# Finding the strain along [1-100] under uniaxial stress that gives AlGa2InO6 (R3) its wanted band gap

This search targets a band gap of 2.16 eV, within 0.01 eV, for AlGa2InO6 (R3). The variable is the strain along [1-100] under uniaxial stress, and PBE calculations in CP2K 2026.2 supply each value. We restrict the runs to 0, +1, +2 and +3 %, and no intermediate settings are computed.

We begin at 0 % and obtain 2.31 eV. With the first run at the edge of the range and its value too high, every remaining candidate lies on one side. The search turns to +1 % and obtains 2.26 eV. The linear estimate from the last two runs points to about +3.0 %. We run the nearest available setting, +3 %, and obtain 2.16 eV. This meets the target of 2.16 eV within the tolerance, so no further runs are needed.